Matching a wanted band gap within a set of crystals that contain silver

Here we have 11 crystals that contain silver. We want one whose band gap is 1.93 eV, give or take 0.08 eV. The runs use PBE+D3(BJ) in the unnamed code, one candidate at a time.

We start from the mean atomic mass, which is known for all candidates:

```
candidate	structure	mean atomic mass (u)
AgI	wurtzite	117.4
AgI2	CdI2 type	120.6
AgI	zinc blende	117.4
Cs2AgBiBr6	Fm-3m	106.2
AgI	rock salt	117.4
AgI	P6_3mc	117.4
AgSbTe2	R-3m	121.2
AgInTe2	I-42d	119.5
Na2AgAsF6	Fm-3m	34.3
Na2AgAsF6	I4mm	34.3
Ag2O	Pn-3m	77.2
```

For crystals that contain silver, earlier results link mean atomic mass and band gap. Where the mean atomic mass is higher, the band gap is mostly smaller. This helps us pick candidates.

We begin with AgI (zinc blende) and obtain 1.34 eV. This is too low. So we pick a crystal with a lower mean atomic mass: Cs2AgBiBr6, with 106.2 u. It gives 1.25 eV. The rule of thumb did not work for Cs2AgBiBr6. Its result lies further from the target. The mean atomic mass is only part of the story. We go on. As the result falls short of the target, Ag2O, with a lower mean atomic mass of 77.2 u, is calculated next and gives 0.00 eV. Against the rule of thumb, Ag2O takes us away from the target. The mean atomic mass is not the only factor. The search continues. To raise the result, a crystal with a lower mean atomic mass is required, and Na2AgAsF6 (Fm-3m), with 34.3 u, is selected. It gives 1.89 eV. So this is the crystal we were looking for.